The search concerned Te2C (Pa-3): at which pressure would its density be 5.590 g/cm³, within 0.070 g/cm³? It was carried out with rVV10 in VASP 6.6.1. Calculations could be performed at 0, 1.5, 3 and 6 GPa, and at these settings alone.

The value obtained in the first run, at 0 GPa, was 4.229 g/cm³. The value obtained so far was too low. Since pressure raises the density, the next run used 3 GPa, which gave 5.033 g/cm³. A linear estimate from the last two runs placed the target near 5.1 GPa. The run was made at the nearest available setting, 6 GPa, and gave 5.543 g/cm³. The run at 6 GPa, with 5.543 g/cm³, met the target. In all, three runs had been made.